## Search over pressure for the shortest interatomic distance of MgO (rock salt)

Sought: the pressure that gives MgO (rock salt) a shortest interatomic distance of 1.903 Å ± 0.010 Å. Method: PBE. Program: the unnamed code. Calculations are available only at -1, 0, 3, 7, 15, 30, 50, 75 and 100 GPa.

At 0 GPa, the calculation yields 2.127 Å. The result is too high. The next setting, 3 GPa, was taken on the side indicated by the fact that pressure usually brings the atoms closer together. It gave 2.114 Å. A straight line through the last two runs reaches the target at about 51.7 GPa. The nearest available setting is 50 GPa, which gives 1.980 Å. By a linear estimate from the two latest runs, the target lies at about 77.0 GPa. The run is made at 75 GPa, the nearest possible setting, and gives 1.936 Å. A straight line through the last two results puts the target near 93.7 GPa. At 100 GPa, the nearest setting available, the value is 1.902 Å. This meets the target within the tolerance. No further runs were made.